The aim here is to find the shear strain between [001] and [110] at which PbTiO3 (P4mm) has a mean nearest-neighbour distance of 1.968 Å, give or take 0.001 Å. Each run uses r2SCAN in the unnamed plane-wave code. The available settings are limited to 0, +2.25, +4.5 and +6.75 %.

Run one is at 0 % and comes out at 1.982 Å.

Run one used an extreme setting, and its value was too high. That leaves settings on one side only, and +2.25 % comes next, giving 1.974 Å.

Using a straight line through the two latest runs, the estimate is about +3.9 %. The nearest setting available is +4.5 %. Result: 1.968 Å.

That is within tolerance of the target, so the search stops here after three runs.